One at a time, 13 crystals of three elements are calculated with PBEsol+D3 in GPAW until one has a longitudinal speed of sound of 4.697 km/s, within 0.400 km/s.

From earlier calculations, the candidates have the following values of volume per atom.

<table>
<tr><th>candidate</th><th>volume per atom (Å³)</th></tr>
<tr><td>CsCdBr3 (cubic perovskite)</td><td>32.40</td></tr>
<tr><td>CsZnCl3 (cubic perovskite)</td><td>24.09</td></tr>
<tr><td>Ga2AsP (P-4m2)</td><td>21.43</td></tr>
<tr><td>SiGeC6 (P-4m2)</td><td>8.21</td></tr>
<tr><td>In2BiAs (P-4m2)</td><td>31.89</td></tr>
<tr><td>Ga3InP4 (P-43m)</td><td>21.38</td></tr>
<tr><td>GaInP2 (P-4m2)</td><td>22.49</td></tr>
<tr><td>GaB3N4 (P-43m)</td><td>7.20</td></tr>
<tr><td>CsNa2Sb (Heusler)</td><td>31.06</td></tr>
<tr><td>Cd3Te2Se (I-4m2)</td><td>30.82</td></tr>
<tr><td>CsGeBr3 (cubic perovskite)</td><td>32.24</td></tr>
<tr><td>CsNa2Bi (Heusler)</td><td>32.69</td></tr>
<tr><td>Ba4SeS3 (Pm-3m)</td><td>32.27</td></tr>
</table>

In earlier results for crystals of three elements, the longitudinal speed of sound was mostly lower where the volume per atom was larger. This rule, limited to crystals of three elements, informs the selection. First candidate: SiGeC6. It gives 11.853 km/s. That is too high, so next comes a crystal with a larger volume per atom: Cd3Te2Se, at 30.82 Å³. It gives 3.366 km/s. That is too low, so next comes a crystal with a smaller volume per atom: CsZnCl3, at 24.09 Å³. It gives 4.257 km/s. On a linear estimate the target needs a volume per atom of about 20.77 Å³. Among the remaining candidates, Ga3InP4 is closest at 21.38 Å³. Its result is 5.737 km/s. Linear estimate from the last two results: a volume per atom of about 23.28 Å³. The closest remaining candidate is GaInP2, at 22.49 Å³. It gives 5.377 km/s. Nothing suitable turned up in five runs. The guiding rule, applied to the results to date, places the volume per atom between 22.49 Å³ and 24.09 Å³. No untested candidate lies in that interval. The closest value was that of CsZnCl3, at 4.257 km/s.